**Locating a crystal with a set maximum atomic spin moment among crystals that contain nickel**

Of 9 crystals that contain nickel, which reaches a maximum atomic spin moment of 2.390 μB, within 0.100 μB? Calculations with PBEsol in GPAW 26.7.0 answer this, one candidate at a time.

The table gives the density of states near the Fermi level of every candidate from earlier calculations.

| candidate | DOS within 0.2 eV of the Fermi level (states/eV per atom) |
|---|---|
| La2MnNiS6 (Fm-3m) | 0.33 |
| FeCoNiPd (P2/m) | 0.92 |
| MnAl2Ni3 (P4/mmm) | 0.55 |
| Ni6PdPt (P4/mmm) | 1.57 |
| NiPd2Pt (Pmm2) | 1.60 |
| Fe6CoNi2Pt (P4mm) | 0.91 |
| Fe7Ni (Cmmm) | 1.00 |
| NbMn2NiO6 (R3) | 0.46 |
| MnCo2NiB2 (Cm) | 1.00 |

Among crystals that contain nickel, those with a higher density of states near the Fermi level have mostly had a smaller maximum atomic spin moment in earlier results, and the search uses this.

For NbMn2NiO6, the first candidate, the maximum atomic spin moment is 4.016 μB. This is too high, so the next candidate has a higher density of states near the Fermi level: Fe7Ni, with 1.00 states/eV per atom. It gives 2.334 μB. The result is within the tolerance. This crystal is the one sought, found after two runs.